The aim is to identify which of 9 crystals that contain gallium has a Young's modulus of 101 GPa, within 2 GPa. The Young's modulus is calculated for one candidate at a time with PET-OMAD-S in UPET 0.3.1. For each candidate, the mean nearest-neighbour distance has been obtained in earlier calculations. These values are listed here.

```
candidate         mean nearest-neighbour distance (Å)
AlGaAg2Te4 (I-4)                                 2.66
YAl2GaN4 (P-42m)                                 1.97
Ga4As3N (P-43m)                                  2.20
Al2GaSb2P (Cm)                                   2.46
GaP (rock salt)                                  2.54
BaZnGaPt (R3m)                                   2.74
Ga2In5P7 (R3m)                                   2.47
Ga4InP5 (Imm2)                                   2.37
Ga6SbAs4P (R3)                                   2.43
```

Earlier results for crystals that contain gallium show that those with a larger mean nearest-neighbour distance mostly have a lower Young's modulus. This is used to guide the choice of candidates. AlGaAg2Te4 was calculated first and yielded 45 GPa. As the last result is too low, Ga4As3N, with a smaller mean nearest-neighbour distance (2.20 Å), was calculated next and gave 115 GPa. Joining the last two results by a straight line, the target corresponds to a mean nearest-neighbour distance of approximately 2.29 Å. The calculation for Ga4InP5, the nearest remaining candidate at 2.37 Å, gave 102 GPa. This crystal reproduces 101 GPa within the tolerance and is therefore the one that was looked for.